Which of 11 crystals that contain nickel has a Debye temperature of 430.02 K, within 10.00 K? To find out, I calculated the Debye temperature of the candidates one at a time with PET-OMAD-S in UPET. Earlier calculations provide the volume per atom for all of the candidates, which I list here.

```
candidate    structure  volume per atom (Å³)
LiNiH2          P4/mmm                   6.1
Ni3Se2             R32                  14.5
NiCu2         fluorite                  13.1
Mg4Ni3AgSb4      P-43m                  19.1
NiB               Cmcm                   7.9
Ni2NF            P-4m2                  10.0
Sc3Ni2Pt         P-3m1                  16.0
TiNiSi            Pnma                  12.8
CdNi3C           Pm-3m                  11.0
HfTiNi2Sn2       P-4m2                  17.6
InNi3N           Pm-3m                  11.2
```

The search was guided by a trend seen in earlier results for crystals that contain nickel, namely that a larger volume per atom mostly comes with a lower Debye temperature.

The search began with InNi3N, which gave 411.62 K.

To bring the value up, the next crystal needed a smaller volume per atom. I took CdNi3C, with 11.0 Å³, and the result was 432.98 K.

This crystal is therefore the one sought, found after two runs.